### Searching crystals that contain aluminium for a given Young's modulus

Among 11 crystals that contain aluminium, the search looks for one with a Young's modulus of 74 GPa (within 6 GPa). Each candidate is calculated separately with MACE-MPA-0 in MACE. Previous calculations provide the formation energy of each candidate. They are summarised in the table below.

```
candidate           formation energy (eV/atom)
Al5GaP3N3 (P3m1)                         -0.76
Al2CuAgTe4 (I-42m)                       -0.35
Lu4AlGa3O12 (R3)                         -2.97
ZnAlPSe (R3m)                            -0.65
NbAlMo2 (Heusler)                        -0.04
ScAl2InO6 (Cm)                           -2.78
Al2Ga4SbAs2P3 (Cm)                       -0.39
Al3B3SbP2N3 (P31m)                       -0.55
Zr2NbAl9 (C2/m)                          -0.46
Ti2AlGa (P4/mmm)                         -0.45
AlGa2SbAs2 (Imm2)                        -0.29
```

Within crystals that contain aluminium, previous results show an opposite trend between the two properties: as the formation energy increases, the Young's modulus mostly decreases. The next candidate is chosen with this in mind. First, Al3B3SbP2N3 is calculated. Its Young's modulus is 140 GPa. That is above the target. The next candidate therefore has a higher formation energy: NbAlMo2, at -0.04 eV/atom, which gives 50 GPa. A linear estimate from the last two results places the target near a formation energy of -0.18 eV/atom. The closest remaining candidate is AlGa2SbAs2, at -0.29 eV/atom. It gives 73 GPa. At 73 GPa, the value for AlGa2SbAs2 is close enough to 74 GPa, and the search stops after three runs.